Question: which of 11 crystals that contain copper has a maximum zone-centre phonon frequency without LO shift of 306.1 cm⁻¹, within 3.0 cm⁻¹? The maximum zone-centre phonon frequency without LO shift is calculated with EAM in LAMMPS, one candidate at a time.

From earlier calculations, the candidates have the following mean nearest-neighbour distances:

| candidate | mean nearest-neighbour distance (Å) |
|---|---|
| CoNi2Cu (Pmm2) | 2.49 |
| Co6Ni5Cu (P3m1) | 2.50 |
| CoCuAg2 (P2/m) | 2.73 |
| Co2NiCu2 (Immm) | 2.50 |
| CoCuAg2 (Ama2) | 2.65 |
| Al3Cu5 (P-6m2) | 2.46 |
| CoNi3Cu4 (R3m) | 2.51 |
| Co2Cu (P2/m) | 2.50 |
| Al2Cu4Pt (R3m) | 2.60 |
| Al2Cu3Ag (P3m1) | 2.66 |
| Al2Cu3Pt3 (R-3m) | 2.53 |

The choice uses a trend from earlier results for crystals that contain copper: where the mean nearest-neighbour distance is larger, the maximum zone-centre phonon frequency without LO shift is mostly lower. The search starts with Al2Cu3Pt3, which gives 298.5 cm⁻¹. The result is below the target. A smaller mean nearest-neighbour distance is needed, so CoNi3Cu4 (2.51 Å) comes next and gives 303.9 cm⁻¹. The search is over: this is the crystal sought. Total: two runs.